Target: lattice parameter a of 3.859 Å, tolerance 0.005 Å, among 10 crystals of the Cu3Au type that contain iridium. Lattice parameter a is computed per candidate, using MACE-MPA-0 in MACE. Available beforehand: mean atomic mass for every candidate.

\begin{tabular}{lr}
\hline
candidate & mean atomic mass (u) \\
\hline
Al3Ir & 68 \\
ZrIr3 & 167 \\
Ir3Pb & 196 \\
NbIr3 & 167 \\
TaIr3 & 189 \\
PdIr3 & 171 \\
InIr3 & 173 \\
VIr3 & 157 \\
Ir3W & 190 \\
Pd3Ir & 128 \\
\hline
\end{tabular}

The choice follows a trend seen before in crystals of the Cu3Au type that contain iridium. A higher mean atomic mass there mostly means a larger lattice parameter a.

First candidate: PdIr3. Lattice parameter a: 3.872 Å. Result too high. Next candidate ZrIr3, mean atomic mass 167 u, lower than before. Result 3.990 Å. The result for ZrIr3 moved away from the target, against the rule of thumb. Mean atomic mass is not all that counts. Result too high. Next candidate Pd3Ir, mean atomic mass 128 u, lower than before. Result 3.910 Å. This is too high, so a crystal with a lower mean atomic mass comes next: Al3Ir, whose mean atomic mass is 68 u. It gives 3.858 Å. The result is close enough to 3.859 Å, so this crystal is the one. Search finished.